Which of 14 crystals that contain niobium has a formation energy of -2.86 eV/atom, within 0.08 eV/atom, is settled here by calculating the candidates one after another with PBE in GPAW 26.7.0.

For all candidates, the known mean atomic mass is given in the following table.

| candidate | structure | mean atomic mass (u) |
|---|---|---|
| ZrNbSi2 | R-3m | 60.1 |
| TiNbPb2O6 | P4/mmm | 65.1 |
| TaNb4N5 | P-6m2 | 62.3 |
| NbVB | P3m1 | 51.6 |
| NbVCO | R3m | 43.0 |
| Ta2NbC3 | P-6m2 | 81.8 |
| TaNbSi | P3m1 | 100.6 |
| NbCo2ReP2 | Pmn2_1 | 76.5 |
| Ca2NbAlO6 | P4/mmm | 29.6 |
| Nb2CN | Imm2 | 53.0 |
| Nb2GaCoS2 | Pm | 63.1 |
| Ti3Nb2VN6 | Amm2 | 38.7 |
| NbMoN2 | P-3m1 | 54.2 |
| TaNbCo6 | P4/mmm | 78.4 |

The choice of the next candidate draws on earlier results for crystals that contain niobium: there, a higher mean atomic mass mostly accompanies a higher formation energy. Starting with TaNbCo6, the calculation gives -0.21 eV/atom. Next comes Ti3Nb2VN6, chosen for its lower mean atomic mass of 38.7 u because the last result was too high, and it yields -1.33 eV/atom. To bring the value down, the next candidate is Ca2NbAlO6, whose mean atomic mass is lower at 29.6 u. The result is -2.91 eV/atom. With this result inside the tolerance, the search among crystals ends after three runs.